Goal: find the share of Te replaced by Se that gives Mg5HgTe5S (Cm) a lattice parameter a of 15.840 Å, to within 0.050 Å. Method: MACE-MPA-0 in MACE 0.3.16. Runs are possible only at 0, 40, 60, 80 and 100 %.

The first run is at 100 %. It gives 15.652 Å. As the first run was made at an end of the range and fell short, there is just one direction left to explore. Trying 60 % gives 16.071 Å. Draw a straight line through the last two points. It hits the target near 82 %. The next run is at 80 % and gives 15.868 Å. At 80 % we get 15.868 Å. This is within the tolerance, so the search ends here after three runs.